## Finding the biaxial strain in the (001) plane that gives PbTiO3 (P4mm) a chosen mean nearest-neighbour distance

Here the biaxial strain in the (001) plane serves as the setting to be tuned. The goal is a mean nearest-neighbour distance of 2.011 Å for PbTiO3 (P4mm), within 0.002 Å, as calculated with PET-OMAD-S in UPET 0.3.1. The search is restricted to 0, +1, +2 and +3 %, since runs are possible at these settings alone.

A first calculation is made at 0 %. It yields 1.995 Å. The value obtained so far was too low. It is known that stretching a crystal usually moves its atoms apart. The next run therefore used +1 %, on the side this points to. It gave 2.005 Å. The last two runs suggest, by a linear estimate, a setting of about +1.6 %. The closest available one is +2 %. It gives 2.015 Å. The search ends without a setting that meets the target. The results for the neighbouring settings +1 % and +2 % enclose the target of 2.011 Å. Both lie outside the tolerance. The better of the two is +2 %, which gives 2.015 Å. Interpolating linearly between them gives about +1.6 % for the target.